The question: at which biaxial strain in the (0001) plane does the volume per atom of ZrSnTeS3 (P3m1) reach 23.030 Å³, within 0.020 Å³? We answer it with LDA calculations in SIESTA 5.4.2. Only -1.5, -1, -0.5 and 0 % can be used as settings.

First run: 0 %. Result: 23.432 Å³. The value so far is too high. Since stretching a crystal usually gives it more volume, the next setting is -0.5 %. It gives 23.303 Å³. Draw a straight line through the last two points. It hits the target near -1.56 %. The next run is at -1.5 % and gives 23.030 Å³. The result lies within the tolerance, so the search is over.